Using MACE 0.3.16 with MACE-MPA-0+D3(BJ), candidates among 11 crystals that contain hafnium are calculated one by one until one has a volume per atom of 12.52 Å³, within 0.30 Å³.

For each candidate the table gives the mean atomic mass, which is known beforehand.

| candidate | mean atomic mass (u) |
|---|---|
| Zr3HfO8 (I-42m) | 48.3 |
| Zr2HfGeO8 (C222) | 46.8 |
| Zr2HfTiS4O4 (C2) | 50.1 |
| KScHf2O6 (Amm2) | 53.7 |
| Ba2SrHf3O9 (Cmmm) | 69.4 |
| Sr2ZrHfO6 (Pmna) | 54.1 |
| HfAl2PbO6 (Imm2) | 53.6 |
| HfGeSn2O8 (I-4m2) | 51.4 |
| HfPt2Se6 (C2/m) | 115.8 |
| ZrHfTi2S8 (Pm) | 51.8 |
| Zr3Hf3Si2O16 (C2) | 46.7 |

Choice of candidate uses a trend from earlier results: among crystals that contain hafnium, those with a higher mean atomic mass mostly have a larger volume per atom.

Starting with Sr2ZrHfO6, the volume per atom comes out at 13.94 Å³. To bring the value down, Zr3Hf3Si2O16 is chosen (mean atomic mass 46.7 u, lower). Result: 10.77 Å³. Drawing a straight line through the two latest points gives a mean atomic mass of roughly 50.8 u. HfGeSn2O8, with 51.4 u, is nearest and yields 12.57 Å³. Match found. The search ends with this crystal.